At which pressure the volume per atom of LiAl2Ni (Heusler) reaches 11.7 Å³, within 0.1 Å³, is determined below by a series of MS2 calculations in GPAW. The available runs are restricted to the settings 0, 2, 4 and 8 GPa.

The first run, at 4 GPa, gives 12.1 Å³.

It is known that pressure lowers the volume per atom. With the present value too high, the appropriate next setting is 8 GPa, and it gives 11.7 Å³. The value is within the tolerance of the target, so the search stops here, after two runs in total.